### A search among crystals that contain oxygen for a chosen maximum atomic spin moment

Among 11 crystals that contain oxygen, which one has a maximum atomic spin moment of 2.66 μB to within 0.10 μB? We calculate the maximum atomic spin moment with r2SCAN+rVV10 in VASP, taking one candidate at a time. The crystal structures used here had been relaxed beforehand with rev-vdW-DF2.

We begin from the density of states near the Fermi level of the candidates, taken from earlier calculations and given in the table that follows.

```
candidate  structure  DOS within 0.2 eV of the Fermi level (states/eV per atom)
CdFeO2        P4/mmm                                                       0.34
TaRuPb2O6       Pmm2                                                       0.21
Ni3GeO4           Cm                                                       0.29
Co2SeI2O        Pmm2                                                       0.89
Cr2SeI2O        Pmm2                                                       0.30
Fe2SeSO        P-6m2                                                       0.86
CuGe2SnO5       P3m1                                                       0.21
FeCuO4          Amm2                                                       0.52
Cr2TeCl2O       Pmm2                                                       0.49
TiBiO3          P4mm                                                       0.33
Cr2TeI2O        Pmm2                                                       0.48
```

We know from earlier results that, within crystals that contain oxygen, a higher density of states near the Fermi level usually comes with a larger maximum atomic spin moment, and we let this guide the choice. For Cr2TeCl2O, the first candidate, the calculation yields 3.72 μB. We are above the target, so a crystal with a lower density of states near the Fermi level comes next. For Cr2SeI2O, with 0.30 states/eV per atom, the value is 3.23 μB. To bring the value down, the next candidate is CuGe2SnO5, with a lower density of states near the Fermi level, namely 0.21 states/eV per atom. Its result is 0.15 μB. Drawing a straight line through the last two results, we expect the target near a density of states near the Fermi level of 0.28 states/eV per atom. The closest remaining candidate is Ni3GeO4 (0.29 states/eV per atom), which yields 1.64 μB. The search ends here without a match. Taken together, the results so far and the rule that guided the search place the wanted crystal at a density of states near the Fermi level between 0.29 states/eV per atom and 0.30 states/eV per atom. However, none of the candidates still untried falls in that interval. The nearest result came from Cr2SeI2O, with 3.23 μB.